Which of the crystals of space group P3m1 that contain silicon reaches a wanted elastic constant C12

Using PET-OMat-S in UPET, I calculate the elastic constant C12 of 9 crystals of space group P3m1 that contain silicon one at a time until one gives 286.95 GPa within 6.00 GPa.

Earlier calculations provide the formation energy for each candidate, as follows.

| candidate | formation energy (eV/atom) |
|---|---|
| Fe6Si3SnPb2 | 0.043 |
| NiPd2RuSi2 | -0.406 |
| VSi3C4 | -0.087 |
| Si3Ge2PbC2 | 0.596 |
| Co6Pt2SiGe3 | -0.185 |
| SiGe2Pb3 | 0.323 |
| CoPt2Mo3Si3 | -0.137 |
| Ta3Si3Ge5C | 0.352 |
| Ti2WSiC4 | 0.037 |

Earlier results for crystals of space group P3m1 that contain silicon show that those with a higher formation energy mostly have a lower elastic constant C12. I used this to choose among the candidates.

For Co6Pt2SiGe3, the first candidate, I get 210.23 GPa. To bring the value up, I pick NiPd2RuSi2, with a lower formation energy (-0.406 eV/atom), and get 282.87 GPa. So this crystal is the one I was looking for, found after two runs.